Target density for MoS2 (P6_3/mmc): a search over the strain along [1-100] under uniaxial stress

The aim here is to find the strain along [1-100] under uniaxial stress that gives MoS2 (P6_3/mmc) a density of 5.16 g/cm³ within 0.01 g/cm³. All calculations were done with PET-OMat-S+D3(BJ) in UPET 0.3.1. Only -3, -2, -1 and 0 % can be used as settings.

I started at 0 %, which gives 5.07 g/cm³. The value so far is too low. Since stretching a crystal usually lowers its density, I moved to −2 %, which gave 5.13 g/cm³. Drawing a straight line through the two most recent results puts the target at roughly −3.0 %. The nearest setting I can use is −3 %. It gives 5.16 g/cm³. This is within the tolerance of the target, so I stopped the search here.